### Searching crystals that contain sulfur for a target transverse speed of sound

The task is to find which of 10 crystals that contain sulfur has a transverse speed of sound of 2.36 km/s, within 0.03 km/s. The transverse speed of sound is calculated for one candidate at a time, with SevenNet-l3i5 in SevenNet. The table below gives the known mean atomic mass of each candidate.

| candidate | structure | mean atomic mass (u) |
|---|---|---|
| HfSi3S8 | C2/m | 43 |
| Ge2SnS3 | P-3m1 | 60 |
| Cd2HgSe2S | I-4m2 | 103 |
| MgCd3Se2S2 | R3m | 73 |
| CsHf2AlS5O | Amm2 | 69 |
| Ir3Sn2S2 | R-3m | 125 |
| Zn3TeSeS | P3m1 | 72 |
| YTaS4 | C2/c | 66 |
| Pb5Se4S | Immm | 138 |
| HfSnS4 | Pc | 71 |

Among crystals that contain sulfur, a higher mean atomic mass mostly goes with a lower transverse speed of sound. Earlier results show this. The choice of candidate follows from it. First candidate: HfSnS4. The calculation gives 2.11 km/s. The result is too low. Next comes Ge2SnS3, with a lower mean atomic mass of 60 u. Its value is 2.52 km/s. The last two results suggest, on a straight line, a mean atomic mass of about 64 u. The nearest candidate still open is YTaS4 (66 u). Its result is 2.36 km/s. It matches the target of 2.36 km/s. The search stops after three runs.